For WMoO6 (Cmm2), we looked for the pressure at which the density was 5.464 g/cm³, give or take 0.020 g/cm³. We ran PBE in VASP at one setting after another. We could only run calculations at 0, 3, 6 and 9 GPa, so we limited the search to these settings.

We began with a run at 0 GPa, which gave 5.409 g/cm³.

At this point the value was too low. We knew that pressure raises the density, so we chose 3 GPa as the next setting, on the side that this pointed to. It gave 5.531 g/cm³. Neither 0 GPa nor 3 GPa gave a result within the tolerance, although the target of 5.464 g/cm³ fell between them, and no setting lay between these two. The best we could do was 0 GPa, at 5.409 g/cm³. Drawing a straight line between the two results, we estimated that the target would be reached at about 1.4 GPa.